We seek the biaxial strain in the (001) plane at which Zr3HfO8 (Pmm2) has a volume per atom of 11.850 Å³ (tolerance 0.030 Å³). The volume per atom is calculated with PBE, using VASP. The available settings are 0, +1, +2 and +3 %. Runs cannot be performed anywhere else.

At 0 % the result is 11.467 Å³. The current result is too low. Given that stretching a crystal usually gives it more volume, +2 % is the sensible next choice, and it yields 11.853 Å³. This falls within the tolerance, which ends the search.